At which pressure does YNiBi (half-Heusler) have a density of 9.58 g/cm³? A deviation of up to 0.03 g/cm³ is accepted. The search uses LDA calculations run in CP2K. Only the settings 0, 2, 4 and 8 GPa are available for runs.

At 0 GPa, the first run gives 9.40 g/cm³. The current value is too low. It is known that pressure raises the density. The next setting is chosen on that basis. The run uses 4 GPa. It gives 9.75 g/cm³. A straight line through the last two runs reaches the target at about 2.1 GPa. The nearest available setting is 2 GPa. It gives 9.58 g/cm³. This value is within the tolerance around the target of 9.58 g/cm³. The search is complete after three runs.